Screening crystals of space group Cmmm that contain fluorine for a wanted band gap

For a set of 10 crystals of space group Cmmm that contain fluorine, the task is to find one with a band gap of 5.5 eV, within 0.2 eV. Candidates are calculated one by one with PBE in VASP. The formation energy of each candidate is known from earlier calculations and is listed in the table below.

| candidate | formation energy (eV/atom) |
|---|---|
| MnZnF4 | -2.331 |
| CoNiF4 | -1.735 |
| InCuF4 | -1.933 |
| MgFeF4 | -2.720 |
| Na2YTe2F | -1.673 |
| NiAgF4 | -1.441 |
| K2AgF4 | -1.998 |
| MgCdF4 | -2.833 |
| MgPdF4 | -2.207 |
| Ca3MgF8 | -3.766 |

Earlier results for crystals of space group Cmmm that contain fluorine show that those with a higher formation energy mostly have a smaller band gap. This was used to guide the choice of the next candidate.

1. For the first candidate, Na2YTe2F, the result is 0.9 eV.
2. The value lies below the target. The next candidate, MgCdF4, has a lower formation energy of -2.833 eV/atom and gives 4.1 eV.
3. This is too low, so a crystal with a lower formation energy is next: Ca3MgF8, whose formation energy is -3.766 eV/atom. It gives 6.5 eV.

The search ends here without a match. After three runs, the results and the search rule place the formation energy of the wanted crystal between -3.766 eV/atom and -2.833 eV/atom, but no remaining candidate falls in that interval. Ca3MgF8 came closest at 6.5 eV.